The aim is to find the biaxial strain in the (11-20) plane that brings the density of GaAlP2 (R3m) to 3.064 g/cm³ within 0.007 g/cm³, using PBE calculations performed in VASP 6.6.1. The available runs are restricted to the settings 0, +1, +2 and +3 %.

At 0 %, the first run yields 3.158 g/cm³.

As the current value is too high and stretching a crystal usually lowers its density, the search moves to +2 %. The result there is 3.066 g/cm³.

The value is within the tolerance of the target, so the search stops here, after two runs in total.